# A search of crystals that contain hafnium for a given Young's modulus

Out of 8 crystals that contain hafnium we seek one whose Young's modulus is 54 GPa to within 8 GPa, computing the Young's modulus for one candidate at a time with SevenNet-0+D3(BJ) in SevenNet.

The table below summarises the formation energy for each candidate, taken from earlier calculations.

<table>
<tr><th>candidate</th><th>formation energy (eV/atom)</th></tr>
<tr><td>Zr3HfO8 (C2/c)</td><td>−3.458</td></tr>
<tr><td>HfPtSe4 (P2/m)</td><td>−0.814</td></tr>
<tr><td>HfTi2SiO8 (Immm)</td><td>−3.081</td></tr>
<tr><td>Hf2SnS6 (C2/m)</td><td>−1.313</td></tr>
<tr><td>ZrHf2SnS8 (I-42m)</td><td>−1.297</td></tr>
<tr><td>NaHf2BiO6 (P4/mmm)</td><td>−2.694</td></tr>
<tr><td>Ba3Zr2HfO9 (P4/mmm)</td><td>−3.407</td></tr>
<tr><td>HfGeO4 (C2/m)</td><td>−2.618</td></tr>
</table>

For crystals that contain hafnium, earlier results suggest that the formation energy and the Young's modulus mostly move in opposite directions. Candidates with a higher formation energy are therefore expected to have a lower Young's modulus.

1. Starting with HfGeO4, the calculated Young's modulus is 96 GPa.
2. The result lies above the target, which points to a higher formation energy. The next candidate is ZrHf2SnS8, with −1.297 eV/atom, and it gives 32 GPa.
3. The value is too low. We move to a lower formation energy and take Hf2SnS6 (−1.313 eV/atom), which gives 57 GPa.

The result matches the target of 54 GPa within the tolerance, and this crystal is the one sought. The search ends after three runs.